Among 13 crystals of space group P6_3/mmc, we look for one with a net spin moment per atom of 0.92 μB within 0.10 μB. PBE+U calculations in VASP 6.6.1 handle one candidate after the other. Each candidate already has a volume per atom from earlier calculations. The table collects these values.

| candidate | volume per atom (Å³) |
|---|---|
| Cs3FeNi2F9 | 16.29 |
| Gd3Ni7BC | 13.50 |
| Rb2CrSn3O9 | 15.53 |
| Gd2Zn3Ir | 19.01 |
| CrGaNi2O5 | 11.08 |
| Cs2RbNi3F9 | 15.51 |
| Mn4GaHgO7 | 13.73 |
| Eu2ReTc3 | 19.26 |
| Gd3Y2Zn2 | 27.81 |
| InCd2FeO5 | 14.32 |
| Gd2Ga3Ir | 19.38 |
| Sr3MnSb2O9 | 14.39 |
| Zn2CrFeO5 | 11.61 |

Among crystals of space group P6_3/mmc, a larger volume per atom mostly goes with a larger net spin moment per atom, according to earlier results. The search uses this to pick candidates.

The search begins with Mn4GaHgO7, which gives 1.46 μB. That is too high, so the next candidate has a smaller volume per atom: Zn2CrFeO5, at 11.61 Å³. It gives 0.89 μB. That matches the target of 0.92 μB within the tolerance, and the search ends after two runs.